**The formation energy of HfO2 (Pbca) as a function of share of Hf replaced by Zr**

Using VASP with PBEsol, we search for the share of Hf replaced by Zr giving HfO2 (Pbca) a formation energy of −3.564 eV/atom, within 0.006 eV/atom. Runs can only be done at 0, 25, 50, 87.5 and 100 %.

Starting at 50 %, the calculation yields −3.620 eV/atom.
Since the result falls short and a single run cannot show the direction, we probe 100 %. The result is −3.562 eV/atom.
This lies within the tolerance of the target, so the search ends after two runs.